Goal: the share of N replaced by As that brings the lattice parameter b of AlGaIn2N4 (Pm) to 3.3920 Å, within 0.0400 Å. Each run is a calculation with PBE in VASP. For reference, the settings that can be run are 0, 25, 50, 75 and 100 %. Values in between cannot be computed directly.

First run: at 25 %, the value is 3.5356 Å. The result lies above the target, and the direction is not yet known. A run at 50 % gives 3.7895 Å.

Linearly, the last two runs point to about 11 %. The run at 0 %, as close as the settings allow, gives 3.3671 Å. This lies within the tolerance of the target, so the search ends here.